This section searches for the strain along [001] under uniaxial stress that brings the density of Ta3NbC4 (Pmmm) to 12.558 g/cm³, within 0.007 g/cm³. All runs use PBE in GPAW. The calculations are possible at -0.75, 0, +0.75 and +1.5 % and at no other setting.

We start at 0 % and obtain 12.652 g/cm³. So far the result is too high. We know that stretching a crystal usually lowers its density. This points to +0.75 %, which yields 12.604 g/cm³.

From a linear estimate based on the last two runs, we expect the target near +1.47 %. We run at +1.5 %, the closest available setting, and obtain 12.554 g/cm³. The search stops here, with three runs in total, because this value matches 12.558 g/cm³ closely enough.